At what pressure does Al2SbP (P-4m2) have a maximum zone-centre phonon frequency without LO shift of 408 cm⁻¹, within 3 cm⁻¹? PBEsol runs in VASP 6.6.1 are used to find out. At 0, 1, 2 and 4 GPa a run is possible, and at no other setting.

Starting at 1 GPa yields 392 cm⁻¹. That is too low. One run cannot show which way to go, so a second one follows at 4 GPa. It gives 418 cm⁻¹. The last two results, joined by a straight line, point to about 2.8 GPa. At 2 GPa, the closest setting, the value is 401 cm⁻¹. Between 2 GPa and 4 GPa, two neighbouring settings, the result passes 408 cm⁻¹. Neither is close enough. 2 GPa is nearest, with 401 cm⁻¹. By a straight line, the target would be reached at about 2.8 GPa.